Which of 12 crystals that contain zirconium has a volume per atom of 20.526 Å³, within 0.700 Å³? The volume per atom is calculated for one candidate at a time with r2SCAN+D3(BJ) in the unnamed code.

For all candidates, the mean atomic mass is known in advance. It is listed here.

```
candidate	structure	mean atomic mass (u)
ZrHf2Se5S	Cm	97.24
ZrTiS4	C2/m	44.56
YZrCl2	R3m	62.76
ZrHfSn4Se4S8	Cm	73.16
Zr2NbC3	P-3m1	51.90
ZrHfSiGeO8	I-4	41.54
ZrTi3Se4S4	Cm	56.58
ZrTe2	Pa-3	115.47
ZrTe2	R-3m	115.47
BaCaZr2O6	P4/mmm	45.59
Zr3PtSe8	P-3m1	91.71
SrCaZrTiO6	I-4	36.28
```

Within crystals that contain zirconium, the volume per atom is mostly larger where the mean atomic mass is higher. Earlier results show this trend. It guides which candidate comes next.

Starting with ZrTe2 (R-3m) gives 31.224 Å³. This is too high. A crystal with a lower mean atomic mass is next: YZrCl2, with 62.76 u. It gives 24.972 Å³. Above the target. The search turns to ZrTiS4, whose mean atomic mass is 44.56 u, a lower value. Its result is 20.932 Å³. The search ends with this crystal, after three runs. Its result is within the tolerance.